Selecting among films with (110) faces that contain ruthenium a crystal with a prescribed surface energy

From 12 films with (110) faces that contain ruthenium, a crystal is to be identified whose surface energy is 2.69 J/m², within 0.04 J/m². The surface energy is obtained one candidate at a time from PBEsol calculations in GPAW. Earlier calculations give the following values of mean nearest-neighbour distance for the candidates.

| candidate | crystal structure | film | mean nearest-neighbour distance (Å) |
|---|---|---|---|
| Al4Co3Ru(110) | P4/mmm | 6.1 Å | 2.44 |
| Al2CuRu(110) | Cmme | 6.4 Å | 2.50 |
| NbAlRu2(110) | Heusler | 6.5 Å | 2.59 |
| Al3Ru2(110) | I4/mmm | 8.7 Å | 2.52 |
| AlRu(110) | CsCl type | 6.3 Å | 2.56 |
| TaVRu2(110) | P4/mmm | 10.3 Å | 2.56 |
| TiNbRu2(110) | P4/mmm | 6.5 Å | 2.62 |
| ZnRu2Si(110) | P4/mmm | 8.2 Å | 2.49 |
| NiRu(110) | P4/mmm | 10.9 Å | 2.51 |
| PtRu(110) | P4/mmm | 11.4 Å | 2.64 |
| TiGaNiRu(110) | P4mm | 6.5 Å | 2.49 |
| AlGaNiRu(110) | P4mm | 8.4 Å | 2.48 |

The choice is guided by earlier results for films with (110) faces that contain ruthenium: where the mean nearest-neighbour distance is larger, the surface energy is mostly higher as well.

The search begins with Al2CuRu(110). Its surface energy is calculated to be 1.85 J/m².

The result lies below the target. The next choice is therefore TiNbRu2(110), whose mean nearest-neighbour distance of 2.62 Å is larger. Its result is 2.56 J/m².

The last two results, joined by a straight line, point to a mean nearest-neighbour distance of about 2.64 Å. The nearest candidate left is PtRu(110) (2.64 Å), which gives 2.79 J/m².

The search therefore ends without a match. On the evidence of the results so far and the rule that guided the search, the wanted crystal should have a mean nearest-neighbour distance between 2.62 Å and 2.64 Å, yet none of the untried candidates falls within that interval. The closest value obtained was that of PtRu(110), at 2.79 J/m².